# Finding the biaxial strain in the (0001) plane at which Cd7Se2S5 (R3m) reaches a target mean nearest-neighbour distance

We want the biaxial strain in the (0001) plane at which Cd7Se2S5 (R3m) has a mean nearest-neighbour distance of 2.5894 Å. A tolerance of 0.0020 Å is allowed. The runs use PBE in SIESTA. The setting is limited to a fixed set. It can take -4.5, -3, -1.5 and 0 %, and nothing in between.

First run: −3 %. Result: 2.5775 Å.

The value so far is too low. Since stretching a crystal usually moves its atoms apart, the next setting is −1.5 %. It gives 2.5900 Å.

This meets the target of 2.5894 Å. The search took two runs.